For CaS (rock salt), the share of Ca replaced by Ba was varied to bring the volume per atom to 31.62 Å³, within 0.50 Å³. Each run was a PET-OMAD-S calculation in UPET 0.3.1. We were able to run the calculations at 0, 25, 50, 75 and 100 % and at no other settings.

The first setting tried was 75 %, and the result was 29.94 Å³. The value was below the target. Since one run could not show the direction, a second run was made at 100 %, which gave 31.94 Å³. As this was close enough to 31.62 Å³, the search was finished.